We look for the thickness of a film with (010) faces at which MgGeP2 (Pna2_1) has an ionisation energy of 5.25 eV, within 0.02 eV. The runs use PBE+D3(BJ) in SIESTA. The crystal structures had been relaxed with r2SCAN beforehand. Runs can be carried out at 4.1, 8.2, 12.2 and 16.3 Å and at no other setting.

Starting at 12.2 Å gives 5.29 eV. The value is too high, and the direction is not yet known. A second run at 4.1 Å gives 5.58 eV.

Since the last step increased the distance to the target, 16.3 Å is tried next. The result is 5.24 eV. This meets the target 5.25 eV within the tolerance. The search ends, having taken three runs.